Matching a required minimum direct gap within a set of crystals that contain silicon

From 8 crystals that contain silicon, a crystal is to be identified whose minimum direct gap is 0.51 eV, within 0.10 eV. The minimum direct gap is obtained one candidate at a time from r2SCAN calculations in GPAW. Prior to the calculations, each crystal structure had been relaxed with PBE.

The following table gives the mean atomic mass of all candidates, as known beforehand.

| candidate | structure | mean atomic mass (u) |
|---|---|---|
| CdSiGe2S5 | Cm | 49.6 |
| Ru4SiGe3 | R3 | 81.3 |
| HfCd2SiN4 | Pc | 60.9 |
| FeSi | P2_13 | 42.0 |
| Si3Ge3N8 | R3 | 29.6 |
| Ge2SiN4 | R3m | 32.8 |
| MgSiN2 | I-42d | 20.1 |
| SiGe3 | P3m1 | 61.5 |

Among crystals that contain silicon, the minimum direct gap has in earlier results mostly fallen as the mean atomic mass rises, and the search is guided accordingly.

Starting with MgSiN2, the calculated minimum direct gap is 4.28 eV. Since the value is too high, a candidate with a higher mean atomic mass is chosen, namely SiGe3 (P3m1) (61.5 u). The calculation gives 0.19 eV. A straight line through the last two results puts the target at a mean atomic mass of about 58.3 u. Of the crystals left, HfCd2SiN4 comes nearest, with 60.9 u. It gives 2.04 eV. The search therefore ends without a match. On the evidence of the results so far and the rule that guided the search, the wanted crystal should have a mean atomic mass between 60.9 u and 61.5 u, yet none of the untried candidates falls within that interval. The closest value obtained was that of SiGe3 (P3m1), at 0.19 eV.